## On the pressure required for a given mean nearest-neighbour distance of Co4Ni5Cu3 (Pmm2)

Calculations with r2SCAN, performed in VASP 6.6.1, are used to determine the pressure at which Co4Ni5Cu3 (Pmm2) attains a mean nearest-neighbour distance of 2.411 Å, to within 0.003 Å. The set of settings at which calculations were possible is limited to 0, 5, 10, 15 and 20 GPa.

The search begins at 10 GPa, where the value obtained is 2.425 Å. At this stage the result is too high. It is known that pressure usually brings the atoms closer together, and the search therefore moves to 15 GPa. This setting gives 2.410 Å. With this result inside the tolerance, the search is complete after two runs.